Which of 14 crystals of two elements has a minimum direct gap of 1.443 eV, within 0.060 eV? We calculated the minimum direct gap one candidate at a time with LDA in Elk. All structures were relaxed with HSE06+D3 before these calculations.

We already had the mean atomic mass of each candidate, listed here.

| candidate | mean atomic mass (u) |
|---|---|
| SiS2 (CdI2 type) | 31 |
| NiO2 (CdI2 type) | 30 |
| SnS2 (P6_3mc) | 61 |
| AsCl3 (R-3) | 45 |
| HfSe2 (CdI2 type) | 112 |
| Sb2Te3 (P-3m1) | 125 |
| ZrS2 (CdI2 type) | 52 |
| ZrSe2 (R-3m) | 83 |
| GaSe (R3m) | 74 |
| Sb2Se3 (P-3m1) | 96 |
| HfSe2 (R-3m) | 112 |
| SnS2 (CdI2 type) | 61 |
| SnSe2 (CdI2 type) | 92 |
| MoSe2 (P6_3/mmc) | 85 |

Among crystals of two elements, a higher mean atomic mass has mostly gone with a smaller minimum direct gap in earlier results, and this guides which candidate to try.

The first candidate is SiS2, whose minimum direct gap comes out as 1.854 eV.

The result exceeds the target, so the next choice was ZrS2, with its higher mean atomic mass of 52 u. It gives 1.554 eV.

This is too high, so we turned to a crystal with a higher mean atomic mass: SnS2 (P6_3mc), whose mean atomic mass is 61 u, gives 1.467 eV.

The target, 1.443 eV, is thus matched within the tolerance, and the search ends with this crystal after three runs.